To determine which of 10 crystals with the zinc-blende structure has a lattice parameter a of 5.7417 Å (tolerance 0.0600 Å), successive PBE calculations were performed in VASP 6.6.1, one candidate at a time.

The candidates and their known mean atomic masses are listed in the table below.

```
candidate  mean atomic mass (u)
WSi                       106.0
MgO                        20.2
CdCl                       73.9
TaSn                      149.8
BeAs                       42.0
MgSe                       51.6
ZrH                        46.1
GaMo                       82.8
MgS                        28.2
AgSb                      114.8
```

In previous work on crystals with the zinc-blende structure, crystals with a higher mean atomic mass were found for the most part to have a larger lattice parameter a. This observation informed the order in which candidates were examined.

We began with AgSb, for which the lattice parameter a was calculated to be 6.2546 Å.

The result lies above the target. The next candidate, GaMo, has a lower mean atomic mass (82.8 u) and gave 5.7217 Å.

As the value lies within the tolerance, this is the crystal sought, found after two runs.